Among 12 crystals of space group I-42m, one with a mean nearest-neighbour distance of 2.298 Å, within 0.030 Å, was sought. Candidates were calculated one after another with LDA, using GPAW. The candidates are listed below with their known mean atomic mass.

```
candidate    mean atomic mass (u)
AlIn3As4                       84
InB3P4                         34
GaAl3N4                        26
Li2CdSnS4                      47
ScGaCu2S4                      46
Ga4GeSb2Se                     84
In4GeSb2Se                    107
AlIn3P4                        62
Al4GeSb2Se                     63
ScAl2BiO6                      40
Na4Mg3ZnAs4                    44
Be2SiSnN4                      28
```

For crystals of space group I-42m, earlier results indicated that the mean nearest-neighbour distance was mostly larger where the mean atomic mass was higher. This rule guided the search.

The first candidate was In4GeSb2Se, whose mean nearest-neighbour distance came out as 2.653 Å.

To bring the value down, AlIn3As4 was calculated next, its mean atomic mass being 84 u and thus lower. The result was 2.506 Å.

From the last two results, a straight line gave a mean atomic mass of about 51 u for the target. Li2CdSnS4, at 47 u, was the nearest remaining crystal and gave 2.386 Å.

The result was too high, so a crystal with a lower mean atomic mass was taken next: ScAl2BiO6, whose mean atomic mass is 40 u. It gave 1.950 Å.

Drawing a straight line through the previous two results pointed to a mean atomic mass of about 46 u. Among those left, ScGaCu2S4 (46 u) was closest. Its result was 2.282 Å.

This crystal matched the target of 2.298 Å, and the search was ended after five runs.